To find the biaxial strain in the (100) plane at which CoSO4 (Cmcm) attains a density of 3.78 g/cm³, within 0.01 g/cm³, we performed a series of SevenNet-0 calculations with SevenNet. Since runs are possible only at -2.4, -1.2, 0, +1.2 and +2.4 %, the answer is restricted to these values.

An initial calculation at 0 % yields 3.72 g/cm³. It is known that stretching a crystal usually lowers its density. As the current result was too low, this pointed to -2.4 % as the next setting, and the run there gave 3.85 g/cm³.

From a linear estimate through the previous two runs, the target should lie at about -1.1 %. The closest setting that can be used is -1.2 %, and it gives 3.78 g/cm³. This value lies within the tolerance, so the search was complete after three runs.

A complete record of the runs discussed above is given in the table that follows, in the order of their execution.

```
strain (%),density (g/cm³)
0,3.72
-2.4,3.85
-1.2,3.78
```